**Finding the biaxial strain in the (001) plane that gives In2BiSbTe6 (R3m) a chosen in-plane stress**

This section records a search for the biaxial strain in the (001) plane at which the in-plane stress of In2BiSbTe6 (R3m) equals 0.5 GPa to within 0.1 GPa. All runs used SevenNet-0+D3(BJ) in SevenNet 0.13.0. Calculations are possible at -2, -1, +1 and +2 % only, and at no other setting.

My first run was at −1 %, and the result is −0.5 GPa.

So far the value is too low. Since more stretching needs more tensile stress, I moved to +1 %, which gives 0.5 GPa. This is within the tolerance, so I ended the search here.